In this exercise, the shear modulus of 14 crystals that contain hafnium is calculated one candidate at a time, using PET-OMat-S in UPET, until one comes within 5.0 GPa of 147.5 GPa. Earlier calculations have already provided the formation energy for all the candidates, which are listed here.

| candidate | structure | formation energy (eV/atom) |
|---|---|---|
| HfTiNb2C4 | R3m | -0.743 |
| Hf3TiMo8 | P-4m2 | -0.115 |
| HfTi4N5 | I4/m | -1.778 |
| Zr2HfNbSi4 | Pm | -0.819 |
| Hf2W2C3 | R-3m | -0.232 |
| Hf3C2N | Immm | -1.345 |
| HfTi3Si8 | C222 | -0.517 |
| HfTiAl3C4 | P-6m2 | -0.481 |
| Hf2Nb2AlN5 | I4/mmm | -1.300 |
| SrHfRu2Ge2 | Pmn2_1 | -0.366 |
| ZrHf2C2N | C2/m | -1.319 |
| HfAgGe | I4/mmm | -0.354 |
| HfSi4GeN8 | P1 | -0.882 |
| HfTi2MoSi4 | Pm | -0.636 |

Earlier results for crystals that contain hafnium show that those with a higher formation energy mostly have a lower shear modulus, and we use this to guide the choice. First, Hf2W2C3 is calculated, giving a shear modulus of 88.4 GPa. This is too low, so the next candidate should have a lower formation energy: HfSi4GeN8, with -0.882 eV/atom. It gives 87.8 GPa. The result for HfSi4GeN8 moved away from the target, against the rule of thumb, so the formation energy is not all that matters. The search continues. To bring the value up, we pick a crystal with a lower formation energy: Hf3C2N, at -1.345 eV/atom. This gives 178.6 GPa. A straight line through the last two results puts the target at a formation energy of about -1.186 eV/atom. Of the remaining candidates, Hf2Nb2AlN5 comes nearest (-1.300 eV/atom), and it gives 149.2 GPa. That is within the tolerance, so the search ends here after four runs.